The aim is to identify, among 11 crystals that contain antimony, a crystal whose maximum zone-centre phonon frequency without LO shift is 663 cm⁻¹ within 20 cm⁻¹. Calculations with PBEsol in VASP are performed on one candidate at a time.

For each candidate the volume per atom is known from prior calculations, as set out below.

| candidate | structure | volume per atom (Å³) |
|---|---|---|
| Ga6Sb3AsP2 | P3m1 | 24.65 |
| AlGa2InSb4 | Pm | 30.22 |
| GaInSb2 | R3m | 31.61 |
| In4SbAsP2 | Cm | 28.28 |
| BaSrSb4O12 | P2/m | 15.26 |
| AlGa3SbP3 | P3m1 | 22.19 |
| Ba2AgSb | Heusler | 34.57 |
| Ga2In3Sb5 | C2 | 32.08 |
| Al2BSb3 | P3m1 | 25.49 |
| Bi3SbTe5Se | Cm | 32.24 |
| Al4Sb3As | P-43m | 27.63 |

Earlier results for crystals that contain antimony show that those with a larger volume per atom mostly have a lower maximum zone-centre phonon frequency without LO shift, and this tendency guides the choice of candidates.

The first candidate is AlGa3SbP3, and its maximum zone-centre phonon frequency without LO shift comes out at 434 cm⁻¹.

Because this value is below the target, the next calculation concerns BaSrSb4O12, whose volume per atom is smaller, at 15.26 Å³. It returns 665 cm⁻¹.

Accordingly, this is the crystal sought, and no further candidates need to be examined.